We ask what strain along [111] under uniaxial stress brings the mean nearest-neighbour distance of Li2Te (antifluorite) to 2.8275 Å, allowing a deviation of 0.0002 Å. The answer is sought through calculations with TPSS in VASP 6.6.1. It should be kept in mind that the available settings are restricted to -0.5, 0, +0.5 and +1 %, and no calculation can be performed between or beyond them.

The search opens with a run at 0 %, which gives 2.8270 Å. It is known that stretching a crystal usually moves its atoms apart. With the current value too low, this fixes the side on which the search must continue, and the run with +1 % returned 2.8282 Å. On a linear estimate based on the last two runs the target lies at roughly +0.42 %. Of the settings available, +0.5 % comes closest, and there the result is 2.8276 Å. The result falls within the tolerance of the target, and the search is complete after three runs.